### Biaxial strain in the (001) plane as a control on the in-plane stress of Mg5ZnO6 (C2/m)

Using rigid-ion Morse in LAMMPS 22 Jul 2025, we look for the biaxial strain in the (001) plane that brings the in-plane stress of Mg5ZnO6 (C2/m) to -7.44 GPa, within 0.70 GPa. Here the calculation accepts only a few settings, namely -2, -1, +1 and +2 %.

At -1 %, our first run yields -3.60 GPa.

So far the result is too high. We know that more stretching needs more tensile stress. This points us to -2 %, and the run there gives -7.48 GPa. We are now within the tolerance, so no further run is needed. The search takes two runs in total.